# Determination of the biaxial strain in the (111) plane that gives AlAs (zinc blende) a specified in-plane stress

The question considered here is the biaxial strain in the (111) plane at which AlAs (zinc blende) attains an in-plane stress of 1.738 GPa, with a tolerance of 0.300 GPa. Calculations with PET-MAD-S 1.6+D3(BJ), carried out in UPET, are used to answer it. Calculations are available only at -2, -1, +1 and +2 %.

A first calculation at -1 % yields -1.609 GPa. So far the result is too low. It is known that more stretching needs more tensile stress. The search therefore moves to +1 %, and the result there is 1.570 GPa. The result meets the target of 1.738 GPa within the tolerance, so the search stops after two runs.